Search for AlIn2AsP2 (P3m1): at what biaxial strain in the (0001) plane is the minimum direct gap equal to 1.31 eV, within 0.03 eV? Each run is an HSE06@PBE calculation in GPAW 26.7.0. Geometries were not relaxed here. They were taken from a relaxation with PBE. Runs are available only at -3, -1.5, 0, +1.5 and +3 %.

Starting at +3 % gives 1.05 eV. The first run sat at an extreme setting and came out too low. That leaves settings on one side only. +1.5 % is next. It gives 1.31 eV. This is within the tolerance. The search ends.